### Finding the pressure that gives Ti2InC (P6_3/mmc) the maximum zone-centre phonon frequency without LO shift we want

The question here is simple: which pressure gives Ti2InC (P6_3/mmc) a maximum zone-centre phonon frequency without LO shift of 683 cm⁻¹, to within 2 cm⁻¹? We answer it step by step with PBEsol calculations in the unnamed code. We are limited to a fixed set of settings here, namely 0, 3, 6, 9 and 12 GPa, so no other values can be chosen.

The first run, at 0 GPa, gives 650 cm⁻¹.

Because the first run was already at an extreme setting and came out too low, only settings in the other direction remain. We therefore move to 6 GPa, which gives 676 cm⁻¹.

If we draw a straight line through the last two results, it meets the target at roughly 7.6 GPa. We therefore run at 9 GPa, the closest available setting, and get 688 cm⁻¹.

The settings 6 GPa and 9 GPa are neighbours, and the target of 683 cm⁻¹ lies between their results, but neither result is within the tolerance. The closest is 9 GPa, with 688 cm⁻¹. A straight line between the two results would reach the target at about 7.8 GPa.